Finding the biaxial strain in the (0001) plane at which Ti3Ta2Nb3C4 (P3m1) has a given volume per atom

Exercise: at which biaxial strain in the (0001) plane does the volume per atom of Ti3Ta2Nb3C4 (P3m1) reach 13.960 Å³, within 0.050 Å³? We answer this with calculations using PET-OMAD-S in UPET 0.3.1. The allowed settings are 0, +1.2, +2.4 and +3.6 %. We cannot run a calculation at any other setting.

First, a run at 0 %. This gives 13.380 Å³. The value so far is too low. We know that stretching a crystal usually gives it more volume. So the next setting is +2.4 %, on the side this points to. It gives 13.828 Å³.

A straight line through the last two runs reaches the target at about +3.1 %. The nearest setting available is +3.6 %. It gives 14.054 Å³. No setting meets the tolerance. The target 13.960 Å³ falls between the results for +2.4 % and +3.6 %, which are neighbouring settings. The closer of the two is +3.6 %. It gives 14.054 Å³. A linear estimate puts the target at about +3.1 %.